For BiSbS3 (single layer), the share of S replaced by Se is sought at which the mean nearest-neighbour distance comes to 2.736 Å, with a tolerance of 0.005 Å. The runs are LDA calculations performed in CP2K 2026.2. Within the present scheme, calculations are possible exclusively at 0, 33.3, 50, 83.3 and 100 %.

The first run, at 83.3 %, gives 2.805 Å. As the result is too high and its dependence on the setting is not yet known, a second run follows at 100 %, which yields 2.818 Å. The last step was in the wrong direction. A run on the other side, at 50 %, yields 2.746 Å.

The last step was in the correct direction but too small. A further step to 33.3 % yields 2.733 Å. The target, 2.736 Å, is thus reached within the tolerance after four runs. From interpolation between the calculated points, a value of exactly 2.736 Å corresponds to about 37.2 %.